**Setting the band gap of LuAlGa2O6 (Cm) by adjusting the biaxial strain in the (001) plane**

This page records a search for the biaxial strain in the (001) plane at which the band gap of LuAlGa2O6 (Cm) comes to 2.08 eV, with a tolerance of 0.04 eV. All runs use PBE+D3(BJ) in SIESTA. Only the settings -3, -1.5, 0, +1.5 and +3 % are available for runs.

The search begins with a run at −1.5 %, giving 2.71 eV. Too high, then, and with one run there is no telling which direction helps. A run at +1.5 % follows and yields 2.35 eV. Drawing a straight line through the last two results puts the target at roughly +3.8 %. We therefore run at +3 %, the closest setting available, and get 2.10 eV. That is close enough to the target of 2.08 eV, and the search stops after three runs.